To find a crystal among 11 gallium vacancies whose defect formation energy equals 7.087 eV within 0.200 eV, we calculated the defect formation energy candidate by candidate using PET-OMat-S in UPET. Earlier calculations provide the outward shift of the neighbours for each candidate, and these values are collected in the following table.

```
candidate   crystal structure                                                defect  mean outward shift of neighbours (Å)
AlGaO3                    R32                          Ga vacancy, cell of 39 atoms                                   0.2
NaGaSe2                I4/mcm                          Ga vacancy, cell of 31 atoms                                   0.0
Al3Ga2InN6               P3m1            Ga vacancy (site 1 of 2), cell of 47 atoms                                   0.2
Ga2InN3                 I-4m2                          Ga vacancy, cell of 29 atoms                                   0.3
Ga4InP5                   R3m            Ga vacancy (site 2 of 4), cell of 29 atoms                                  −0.1
GaAlP2                     Cm            Ga vacancy (site 2 of 2), cell of 31 atoms                                  −0.1
AlGa3P4                  Pmm2            Ga vacancy (site 2 of 2), cell of 31 atoms                                  −0.1
Ga2SbAs                  Pmm2  Ga vacancy (next to 3 As and 1 Sb), cell of 23 atoms                                  −0.3
Al3Ga2AsP4                 Cm            Ga vacancy (site 1 of 2), cell of 29 atoms                                  −0.1
GaIn2SbAs2               P3m1  Ga vacancy (next to 1 As and 3 Sb), cell of 47 atoms                                  −0.2
AlGa2In2N5                R3m            Ga vacancy (site 2 of 2), cell of 39 atoms                                   0.1
```

Among gallium vacancies, earlier results indicate that a larger outward shift of the neighbours is mostly accompanied by a higher defect formation energy. This relation was used to select the next candidate. The search started with the Ga vacancy in AlGa3P4, whose defect formation energy comes out as 4.459 eV. The value falls short of the target, and we therefore selected the Ga vacancy in Al3Ga2InN6, whose outward shift of the neighbours of 0.2 Å is larger. Its calculation gives 6.596 eV. Going by a linear estimate through the last two results, the target lies at an outward shift of the neighbours near 0.3 Å. Among the remaining crystals, the Ga vacancy in Ga2InN3 is closest with 0.3 Å, and it gives 7.042 eV. With agreement within the tolerance, this crystal is the one sought, found after three runs.